# A crystal with the wanted elastic constant C44 among crystals that contain oxygen

The aim is to find, among 14 crystals that contain oxygen, one with an elastic constant C44 of 42 GPa, within 3 GPa. We calculate the elastic constant C44 for one candidate at a time with PBE in VASP.

Earlier calculations give the formation energy of each candidate, listed below.

```
candidate    structure  formation energy (eV/atom)
LiNiIO6           P312                     −0.7545
Na2TaNbO6         P4/m                     −2.5973
Sr2TiPbO6        Fm-3m                     −2.3714
Cu4SO            P-43m                     −0.2635
Sr4Sb2O         I4/mmm                     −1.5804
ScGaAu2O4        P-3m1                     −1.6733
BaNa2MgN2O8        P-3                     −1.2367
CsS2O6            R-3m                     −0.6123
Zn2SnO4         spinel                     −1.4084
HgWTeO6        P-42_1m                     −1.3444
LaYGa2O6         P-3m1                     −2.6541
Nb2CO             P3m1                     −0.8543
Ca6SnPbO2        Fm-3m                     −1.5969
ZnSiO3             R-3                     −2.1303
```

Earlier results for crystals that contain oxygen show that those with a higher formation energy mostly have a lower elastic constant C44. This helps decide which candidate to try next. First up is Na2TaNbO6. Its elastic constant C44 comes out at 84 GPa. That is too high, so next comes a crystal with a higher formation energy: Zn2SnO4, at −1.4084 eV/atom. It gives 72 GPa. Too high. We move to a higher formation energy and try CsS2O6 (−0.6123 eV/atom), which gives 41 GPa. This is the crystal the search was after, found after three runs.